**Search over strain along [100] under uniaxial stress for the volume per atom of Ti4CN3 (C2/m)**

Which strain along [100] under uniaxial stress brings the volume per atom of Ti4CN3 (C2/m) to 9.40 Å³, within 0.01 Å³? PBEsol calculations in Quantum ESPRESSO 7.5 are made at several settings to find out. Runs are available only at -0.8, 0, +0.8 and +1.6 %.

At 0 %, the first result is 9.44 Å³. It is known that stretching a crystal usually gives it more volume. The value so far being too high, −0.8 % was chosen next and gave 9.40 Å³. This is within the tolerance. The search ends after two runs.